The question is: what biaxial strain in the (010) plane brings the volume per atom of Nb7MoN8 (Pmm2) to 10.822 Å³, to within 0.020 Å³? The calculations use r2SCAN in VASP 6.6.1. The available settings are 0, +0.8, +1.6 and +2.4 %. Values between them cannot be run.

Run 1 is at 0 % and gives 10.578 Å³. The next run uses +0.8 % and gives 10.702 Å³. This choice follows from two facts: the value so far is too low, and stretching a crystal usually gives it more volume.

A linear estimate from the last two runs puts the target near +1.57 %. We use the closest available setting, +1.6 %. It gives 10.827 Å³. No further runs are needed, because this value is within the tolerance. In total, the search took three runs.

The following table summarizes every run above, listed in the sequence in which it was done.

```json
[
  {"strain (%)": 0, "volume per atom (Å³)": 10.578},
  {"strain (%)": 0.8, "volume per atom (Å³)": 10.702},
  {"strain (%)": 1.6, "volume per atom (Å³)": 10.827}
]
```